Which of 12 crystals of space group R-3c has a formation energy of -3.044 eV/atom, within 0.100 eV/atom, is determined by calculating the formation energy for one candidate at a time with WC in SIESTA. The mean atomic mass is already known for each candidate and is listed below.

| candidate | mean atomic mass (u) |
|---|---|
| SrTiO3 | 37 |
| NbCuO3 | 41 |
| ScBiO3 | 60 |
| Ga2Se3 | 75 |
| Ag2F3 | 55 |
| CuAu2Sn3 | 136 |
| LiTaO3 | 47 |
| LaTiO3 | 47 |
| CuAg2Sn3 | 106 |
| Li2I3 | 79 |
| Ti2O3 | 29 |
| Rh2O3 | 51 |

Among crystals of space group R-3c, a higher mean atomic mass has mostly gone with a higher formation energy in earlier results. The choice of candidate is guided by this.

1. The first candidate is Ga2Se3, with a calculated formation energy of -0.457 eV/atom.
2. A lower mean atomic mass is sought because the last value is too high. The candidate Ti2O3 (29 u) is taken and gives -3.094 eV/atom.

The target of -3.044 eV/atom is met, so this is the crystal that was looked for.